### What strain along [110] under uniaxial stress gives ThRu2Ge2 (I4/mmm) the wanted volume per atom

Target for ThRu2Ge2 (I4/mmm): a volume per atom of 17.78 Å³, within 0.01 Å³. I vary the strain along [110] under uniaxial stress and calculate each setting with PBEsol in the unnamed plane-wave code. My calculations are restricted to -0.8, 0, +0.8 and +1.6 %, so the answer has to come from those runs.

At 0 % the first run gives 17.85 Å³.

The value so far is too high. Since stretching a crystal usually gives it more volume, I moved to −0.8 %, which gives 17.78 Å³.

That is inside the tolerance, and I need no further runs.